## Screening crystals that contain tin by density

Task: among 8 crystals that contain tin, find one with a density of 8.094 g/cm³, within 0.200 g/cm³. I compute one candidate at a time, using r2SCAN+SOC in the unnamed code.

I already have the mean atomic mass for each candidate. It is listed here:

```
candidate     structure  mean atomic mass (u)
CuAg2Sn3           R-3c                   106
Cu2SnTe3           Imm2                   105
Sr4Sn2BiSbP4       I4mm                    87
Cu3Sn            I4/mmm                    77
InAg6Sn           P-6m2                   110
CuAuPdSn2          P3m1                   121
GeSn           wurtzite                    96
PbSnS2             R-3m                    98
```

I rely on a trend seen in earlier results for crystals that contain tin: a higher mean atomic mass usually means a higher density.

Sr4Sn2BiSbP4 comes first. It gives 4.932 g/cm³.

Too low a result was obtained, and the next candidate, CuAg2Sn3, was picked for its higher mean atomic mass of 106 u. Its result is 8.132 g/cm³.

So this is the one, and I stop here.